This section looks for the biaxial strain in the (110) plane that gives YAl2InN4 (P-42m) a minimum direct gap of 1.70 eV, within 0.01 eV. All runs use PBE in GPAW 26.7.0. Calculations are available only at 0, +0.5, +1 and +1.5 %.

At +0.5 %, the first run gives 1.76 eV.

This is above the target. A second point is needed to see the trend. At +1 % the value is 1.73 eV.

By a straight line through the last two results, the target lies at about +1.50 %. Of the available settings, +1.5 % is nearest. It yields 1.70 eV.

The target of 1.70 eV is reached within the tolerance. The search ends after three runs.